The task is to find the share of Ag replaced by Pd at which Ag (fcc) has a bulk modulus of 114.71 GPa, within 5.00 GPa. The calculations are carried out with PET-OMAD-S in UPET 0.3.1. Calculations are possible at 0, 25, 50, 75 and 100 %, but not at any setting in between.

The first calculation is made at 50 % and gives 147.69 GPa. This lies above the target, and one point alone does not tell us which way to move. At 100 % we obtain 205.89 GPa. A straight line through the last two runs reaches the target at about 22 %. The nearest available setting is 25 %, which gives 130.12 GPa. A linear estimate from the last two runs puts the target at about 10 %. The nearest setting we can use is 0 %, giving 112.45 GPa. The target of 114.71 GPa is met within the tolerance, and the search ends here.